# Setting strain along [001] under uniaxial stress to reach a given uniaxial stress in HfSO (P2_13)

Search over strain along [001] under uniaxial stress for HfSO (P2_13). Goal: uniaxial stress = 4.35 GPa within 0.40 GPa. Runs: PBEsol, the unnamed code. Runs are available only at -3, -1.5, +1.5 and +3 %.

Start at −3 %. Result: −4.56 GPa.

Value so far is too low. Since more stretching needs more tensile stress, the next setting is +1.5 %, which gives 2.27 GPa.

From a linear fit to the last two runs, target near +2.9 %. Closest setting +3 % gives 4.38 GPa.

That meets the tolerance. No further runs needed.